Finding the pressure at which Zr2TiO6 (P-3m1) reaches a given lattice parameter c

For Zr2TiO6 (P-3m1), the pressure was sought at which the lattice parameter c equalled 8.53 Å to within 0.01 Å. The runs used PBE in VASP 6.6.1. Calculations could be carried out only at 0, 3, 6 and 12 GPa.

Starting at 3 GPa, the calculated value was 8.57 Å.

The current value was too high, and pressure usually shortens the lattice parameters. Accordingly, 6 GPa was chosen as the next setting. Its run gave 8.53 Å.

The result lay close enough to the target of 8.53 Å, so the search stopped here.